I searched for the pressure at which the band gap of SrMgHfTiO6 (F-43m) comes to 1.704 eV, with a tolerance of 0.007 eV, running PBEsol in ABINIT. I can only run the calculations at 0, 2, 4 and 8 GPa, so the answer has to come from one of those settings.

I started at 0 GPa and got 1.656 eV. A run at one limit of the range gave a value that is too low. The search can only move inward from there. Next comes 4 GPa, with a result of 1.726 eV. From a linear estimate on the last two runs, the target should be at about 2.7 GPa. I went with 2 GPa, the nearest option, and it gives 1.692 eV. Neither 2 GPa nor 4 GPa is within the tolerance, although 1.704 eV lies between their results and there is no setting in between. 2 GPa is the closest, giving 1.692 eV. Linear interpolation gives about 2.7 GPa for the target.

To sum up, here is each run in the sequence I carried them out:

```
pressure (GPa)  band gap (eV)
0                       1.656
4                       1.726
2                       1.692
```